Here the task is to pick, out of 12 crystals that contain scandium, one whose effective hole mass is 1.672 mₑ, within 0.060 mₑ. Each candidate is run separately with PBEsol in GPAW.

For each candidate, the band gap is available from earlier calculations:

```
candidate            band gap (eV)
Sc2BiBrO4 (P4/mmm)            2.13
Lu2ScTaO7 (Ama2)              3.30
ScNbO4 (P-4m2)                1.82
ScInSi2O7 (C2)                3.61
LaSc2BiO6 (P-3m1)             1.37
ScGe2BiTe4Se (Cm)             0.56
YScAl2O6 (Fm-3m)              1.75
Sc2O3 (R3m)                   2.93
LuScAl2Se6 (P2_1/c)           0.40
YScO3 (P3m1)                  3.64
CaLuScTe2Se2 (P2/m)           0.45
ScAgO2 (R-3m)                 2.17
```

Among crystals that contain scandium, a larger band gap mostly goes with a larger effective hole mass, at least in earlier results. That is a useful guide here.

The first candidate is Sc2BiBrO4, and its effective hole mass comes out as 1.230 mₑ. To bring the value up, Lu2ScTaO7 is next, as its band gap is larger (3.30 eV). The result is 1.673 mₑ. It falls within the tolerance, so the crystal has been found.